Biaxial strain in the (0001) plane and the in-plane stress of Zr5C2N3 (R-3m)

Calculations with PBEsol in VASP 6.6.1 are used to locate the biaxial strain in the (0001) plane at which the in-plane stress of Zr5C2N3 (R-3m) equals 12.260 GPa to within 1.000 GPa. Runs are available only at -2.4, -1.2, +1.2 and +2.4 %.

We begin at -1.2 % and obtain -6.455 GPa. Because more stretching needs more tensile stress, a value that is too low calls for a move toward +1.2 %. That run gives 6.028 GPa. A straight line through the last two runs reaches the target at about +2.4 %. The nearest available setting, +2.4 %, gives 11.618 GPa. The value falls inside the tolerance, and the search ends here.